**Crystals that contain phosphorus: selection by density**

Which of 8 crystals that contain phosphorus has a density of 2.55 g/cm³, within 0.09 g/cm³? To answer this, the density is computed with SG4, using VASP 6.6.1, for one candidate at a time.

Before the search, the mean atomic mass of all candidates is known. The values are given below.

| candidate | mean atomic mass (u) |
|---|---|
| AlGa3P4 (R3m) | 45.01 |
| GaIn3Sb2P2 (R3m) | 89.96 |
| CuSiP2 (I-42d) | 38.39 |
| MgGeP2 (I-42d) | 39.72 |
| CuAgSi4P6 (Cm) | 39.13 |
| Cd2GeSnP4 (P1) | 67.51 |
| AlP (P6_3/mmc) | 28.98 |
| CdPbAsP (I2_12_12_1) | 106.38 |

In earlier results for crystals that contain phosphorus, those with a higher mean atomic mass mostly had a higher density. The search relies on this trend when choosing candidates.

The first candidate is CuAgSi4P6, whose density comes out as 3.57 g/cm³.

The result lies above the target, so the search turns to AlP, whose mean atomic mass of 28.98 u is lower. Its calculated value is 2.51 g/cm³.

This crystal meets the target of 2.55 g/cm³ within the tolerance, and the search ends after two runs.